The biaxial strain in the (100) plane is sought at which HfPtS4 (P2/m) has a minimum direct gap of 1.18 eV, to within 0.01 eV. The minimum direct gap is calculated with SCAN using GPAW. The geometries used here had been relaxed with PBE+D3(BJ). Runs can be performed at -3.6, -2.4, -1.2 and 0 %, and at no other setting.

At 0 %, the first run yields 1.22 eV.

The first run used the extreme setting at one end of the available range, and its value was already too high. Only settings on one side of it could therefore bring the value down, and the next run used -1.2 %, which gave 1.18 eV.

This is within the tolerance, and the search was stopped after two runs.